The aim was to find the pressure at which the mean nearest-neighbour distance of GeSb2Te2Se2 (Imm2) reached 2.698 Å within 0.001 Å. This was determined from PET-MAD-S 1.6 calculations in UPET. The grid of settings comprised 0, 0.5, 1 and 2 GPa only.

The search began at 0 GPa, where the value was 2.700 Å.

Because pressure usually brings the atoms closer together, and the result up to that point was too high, 0.5 GPa was chosen next. It gave 2.698 Å. The result met the target of 2.698 Å within the tolerance, so no further runs were made.